The question was at which share of Cu replaced by Ag the mean nearest-neighbour distance of CuSn (NiAs type) came to 2.602 Å, within 0.008 Å. This was answered by r2SCAN calculations in VASP. Runs were possible only at 0, 33.3, 66.7, 83.3 and 100 %.

The first run, at 66.7 %, gave 2.728 Å. Since the value was too high and one run gave no direction, the next run was placed at 33.3 %. Result: 2.626 Å. Right direction, too short a step. Continued to 0 %: 2.605 Å. The search ended here, since the result was inside the tolerance. Total: three runs.